Problem: at which pressure does the density of Cu3N (Pm-3m) reach 6.27 g/cm³, within 0.02 g/cm³? We answer this with calculations using r2SCAN in the unnamed code. Only the settings 0, 0.9, 4.5 and 30 GPa are available for the calculations.

At 30 GPa, the calculation gives 7.34 g/cm³. Physics helps here: pressure raises the density. The current value is too high. So we move to 0.9 GPa. Its result is 6.30 g/cm³. A linear estimate from the last two runs gives about 0.06 GPa. The nearest setting we can use is 0 GPa. There the value is 6.26 g/cm³. The tolerance is met. The search took three runs.

The table below lists all runs described above. They appear in the order in which they were made.

| pressure (GPa) | density (g/cm³) |
|---|---|
| 30 | 7.34 |
| 0.9 | 6.30 |
| 0 | 6.26 |